There are 13 crystals of space group Immm to choose from. The aim is a net spin moment per atom of 2.7 μB, within 0.1 μB. Candidates are calculated one after the other with PBE+U in VASP. Earlier calculations give the volume per atom of each candidate. The table lists them.

```
candidate     volume per atom (Å³)
Li2La2Cr3O10                  11.2
Sr3Fe2O5                      15.0
Mn6SnO8                       15.4
Ba3Fe2O5                      17.2
Eu2Mn3O5                      14.0
GdV2Fe10                      13.0
Sr3CoSb2O9                    13.3
Ca3Fe2O5                      13.1
Eu3RhB4                       19.3
Ba2Co3O5                      14.3
Gd2LuRu4Ge4                   18.3
Gd3Ga8Cu3                     18.2
SrEu3Ta4O14                   14.1
```

For crystals of space group Immm, earlier results link volume per atom and net spin moment per atom. When the volume per atom is larger, the net spin moment per atom is mostly larger as well. This guides the search. The search begins with Ba3Fe2O5, which gives 0.0 μB. This result is too low. A crystal with a larger volume per atom is tried next. That is Eu3RhB4, with a volume per atom of 19.3 Å³. It gives 2.7 μB. This value is close enough to 2.7 μB. The search is complete after two runs.